Calculations with rev-vdW-DF2 in VASP are used to identify which of 11 crystals that contain nitrogen reaches a minimum direct gap of 0.756 eV, within 0.100 eV, by taking the candidates one at a time. The following table gives the known mean atomic mass of each candidate.

| candidate | structure | mean atomic mass (u) |
|---|---|---|
| B2SbN3 | P6_3/mcm | 31 |
| Al3B3AsN5 | Amm2 | 22 |
| Ga2B2AsN3 | Pmm2 | 35 |
| InB7N8 | Cmm2 | 19 |
| AlB7N8 | Amm2 | 13 |
| AlBN2 | Pmmn | 16 |
| Sc3AlN4 | Pmmm | 27 |
| Sc3InN4 | Pmmm | 38 |
| AlBN2 | Pm | 16 |
| Sc3GaN4 | Pmmm | 33 |
| Al3B3PN5 | Cm | 18 |

For crystals that contain nitrogen, earlier results suggest that the mean atomic mass and the minimum direct gap tend to move in opposite directions: a higher mean atomic mass mostly comes with a smaller minimum direct gap. This guides the choice of candidates. The first candidate is InB7N8, and its minimum direct gap comes out as 2.662 eV. Since the value lies above the target, we turn to a crystal with a higher mean atomic mass, namely Sc3GaN4 with 33 u, and obtain 0.484 eV. From the last two points, a straight line reaches the target at a mean atomic mass of about 31 u. We therefore calculate B2SbN3, whose mean atomic mass of 31 u is closest, and obtain 0.584 eV. If the last two results are joined by a straight line, the target falls at a mean atomic mass of about 28 u. The nearest candidate still available is Sc3AlN4, at 27 u, with a result of 0.283 eV. Sc3AlN4 brings the value further from the target, contrary to the guide. The mean atomic mass is therefore not all that counts, and the search continues. Since the value lies below the target, we turn to a crystal with a lower mean atomic mass, namely Al3B3AsN5 with 22 u, and obtain 0.810 eV. This is within the tolerance around the target of 0.756 eV, so the crystal sought has been found.